At which pressure does the band gap of BP (wurtzite) come to 1.00 eV, within 0.01 eV? We find out with r2SCAN in the unnamed plane-wave code. We can run the calculation only at 0, 2.5, 5, 7.5 and 10 GPa.

We start at 0 GPa. The result is 1.19 eV. The first run used a setting at one end of the range and gave a value that is too high. Only settings on one side remain. The next run therefore uses 2.5 GPa, which gives 1.12 eV. The last two runs give a linear estimate of about 6.8 GPa. We choose 7.5 GPa, the closest setting, and find 1.00 eV. The result is within the tolerance, so no further run is needed.